## Tuning of the band gap of HfSiO4 (I4_1/amd) by thickness of a film with (110) faces

For HfSiO4 (I4_1/amd), the thickness of a film with (110) faces giving a band gap of 6.307 eV within 0.030 eV is located with HSE06@PBE calculations in GPAW 26.7.0. Structures relaxed beforehand with PBEsol were used. Runs are restricted to 4.7, 7, 9.3 and 11.6 Å, and no other settings can be used.

Starting at 11.6 Å, the result is 6.390 eV. The opening run at the outermost setting gave too high a value. The search was accordingly continued on the only side left, with 7 Å, for which 6.082 eV was obtained. Between 7 Å and 11.6 Å the target is crossed. At 9.3 Å, which lies in between, 6.291 eV is obtained. This is within the tolerance, and the search ends.